Which pressure gives PdPt3Si2Ge2 (Pm) the volume per atom we want?

For PdPt3Si2Ge2 (Pm), which pressure gives a volume per atom of 15.54 Å³, within 0.03 Å³? I find out by running r2SCAN calculations in VASP. You can choose among 0, 2, 4 and 8 GPa, since these are the settings at which runs can be done.

Starting at 0 GPa, I obtain 15.73 Å³. The value so far is too high. Since pressure lowers the volume per atom, I know which side to search on, and I try 2 GPa next. It gives 15.54 Å³. This is close enough. The answer is 2 GPa, with 15.54 Å³.